My aim was to find the pressure for which the lattice parameter a of HfN (rock salt) comes to 4.5136 Å with an accuracy of 0.0010 Å. I did this with SevenNet-0 in SevenNet. My calculations are limited to the settings 0, 1.5, 3 and 4.5 GPa.

For a starting point I chose 0 GPa. This gave 4.5373 Å. The value so far was too high. Since pressure usually shortens the lattice parameters, I moved to 3 GPa, which gave 4.5212 Å. A straight line through the last two runs reaches the target at about 4.4 GPa. The nearest setting I could use was 4.5 GPa, and it gave 4.5134 Å. The result is within the tolerance, which ended the search after three runs.